At which thickness of a film with (10-10) faces does the mean nearest-neighbour distance of LiAg (R-3m) reach 2.66 Å, within 0.01 Å? This was determined by PET-OMAD-S calculations in UPET. Calculations are available only at 4.2, 5.1, 5.9 and 6.8 Å.

The value obtained at 5.9 Å, the starting point, is 2.68 Å. Being above the target, the first value does not by itself indicate how to proceed, so 5.1 Å is tried next and gives 2.69 Å.

Since the last change was in the wrong direction, 6.8 Å is tried instead and yields 2.65 Å. This agrees with the target of 2.66 Å within the tolerance, and the search ends after three runs.